The target was a mean nearest-neighbour distance of 2.383 Å for Si3Ge (P3m1), with a tolerance of 0.001 Å, and the setting to find was the strain along [0001] under uniaxial stress. All runs used MACE-MPA-0 in MACE 0.3.16. I was limited to runs at -1.6, -0.8, 0, +0.8 and +1.6 %, so no intermediate settings were tried.

I started at 0 %, which gave 2.388 Å.

With the result too high, I used the fact that stretching a crystal usually moves its atoms apart to pick the side of the next step. -1.6 % gave 2.376 Å.

The last two runs, joined by a straight line, pointed to about -0.67 %. The closest setting I could use was -0.8 %, and it gave 2.383 Å.

The result was within the tolerance, which ended the search after three runs.